Task: among 13 crystals that contain palladium, find one with a formation energy of −0.92 eV/atom to within 0.03 eV/atom. Candidates are calculated one after another with PBEsol in VASP 6.6.1. Each candidate's volume per atom is known from previous calculations and listed below.

| candidate | structure | volume per atom (Å³) |
|---|---|---|
| MnFeCo3Pd3 | P2/m | 12.529 |
| Ni2Pd | CdI2 type | 11.995 |
| PdO | P4_2/mmc | 12.286 |
| PdSiAs | half-Heusler | 17.384 |
| AlAg2Pd | F-43m | 15.468 |
| AgPd2Sn | Pmm2 | 16.347 |
| PdRu | P4/mmm | 13.891 |
| PdIrSi2 | P2_1/m | 14.409 |
| Ta3Pd2 | I4/mmm | 16.391 |
| V3InCu3Pd | P4mm | 13.576 |
| V2Ni5Pd5 | Pmmm | 12.490 |
| LaPdSb2 | P4/nmm | 24.835 |
| CoPdB | Fmmm | 10.079 |

Earlier results for crystals that contain palladium show that those with a larger volume per atom mostly have a lower formation energy, which helps pick the next candidate.

CoPdB goes first and gives −0.06 eV/atom. Too high, so we chose Ta3Pd2, with a larger volume per atom of 16.391 Å³. It gives −0.30 eV/atom. The last result is above the target, so the search moves to a larger volume per atom. LaPdSb2, with 24.835 Å³, gives −0.91 eV/atom. That settles it: this is the crystal we were looking for.